Here is our question. Which of 12 crystals that contain sulfur has a minimum direct gap of 0.409 eV, within 0.090 eV? We calculate the minimum direct gap for one candidate at a time, using PBE in VASP 6.6.1.

We already know the formation energy for every candidate from earlier calculations. Here they are.

| candidate | structure | formation energy (eV/atom) |
|---|---|---|
| LaLuS3 | P2_1/m | -2.0321 |
| CaLu2S4 | spinel | -2.0633 |
| LiNbS2 | P6_3/mmc | -1.3379 |
| Pb7Se3S4 | R3m | -0.5526 |
| Ag3BiS3 | R3c | -0.1475 |
| NbCu3Se2S2 | Cmm2 | -0.5802 |
| CuBiSCl2 | Cmcm | -0.5928 |
| Zn6Se5S | P3m1 | -0.7118 |
| AgGaS2 | R3m | -0.3326 |
| CdSn4Se4S | Imm2 | -0.4413 |
| ZnCdSeS | Cm | -0.6725 |
| KNaH2S2 | Pm | -0.7087 |

We can use earlier results for crystals that contain sulfur. In these, a higher formation energy usually comes with a smaller minimum direct gap. So the formation energy helps us choose. Let us begin with LiNbS2. Its minimum direct gap is 1.566 eV. The result is above what we want. We turn to Pb7Se3S4, which has a higher formation energy of -0.5526 eV/atom. Its calculation gives 0.456 eV. Here we have found the crystal we were looking for. No more candidates need checking.